We look for the biaxial strain in the (001) plane that brings the mean nearest-neighbour distance of BaCdSb2 (I4/mmm) to 3.067 Å, to within 0.003 Å, calculating with PET-OMAD-S in UPET. The settings available for the runs were -4.5, -3, -1.5 and 0 %, and no others.

Starting with -3 %, we get 3.090 Å.

The value so far is too high. Since stretching a crystal usually moves its atoms apart, the next setting should lie on the side that corrects this, so we try -4.5 %, which gives 3.068 Å. With this result inside the tolerance, we can stop the search.